You wanted to know at which share of Se replaced by S PbSe2 (I4/mcm) has a lattice parameter a of 6.3686 Å, to within 0.0200 Å. I ran PET-MAD-S 1.6 in UPET 0.3.1 at several settings to find out. For the setting itself, the options are limited to 0, 25, 50, 75 and 100 %.

I started at 0 %, which gave 6.4794 Å. After the first result came back too high at an end of the range, the search could only go one way. 25 % was next in line and returned 6.4022 Å. Right direction, not far enough. Going on to 75 % gave 6.2394 Å. With the target between the values at 25 % and 75 %, the next setting was 50 %, which gave 6.3221 Å. Neither of the adjacent settings 25 % and 50 % gets within the tolerance, although 6.3686 Å lies between what they give. The best of them is 25 %, with 6.4022 Å. By linear interpolation the target would be reached at about 35 %, which is not one of the available settings.